This study identifies, by calculation, the biaxial strain in the (001) plane required for the density of Nb2CN (P4/mmm) to equal 8.150 g/cm³ within 0.010 g/cm³. All runs use PBEsol as implemented in GPAW. Runs are available exclusively at -1, -0.5, 0, +0.5 and +1 %, and no intermediate settings were examined.

The search begins at 0 %, where the value is 8.215 g/cm³. The result to date is too high. It is established that stretching a crystal usually lowers its density, so the search continues with +1 %, for which a value of 8.089 g/cm³ is obtained. The last two runs, joined by a straight line, indicate a setting of about +0.52 %. The nearest available choice is +0.5 %, returning 8.153 g/cm³. Agreement with 8.150 g/cm³ is thus achieved within the tolerance, concluding the search after three runs.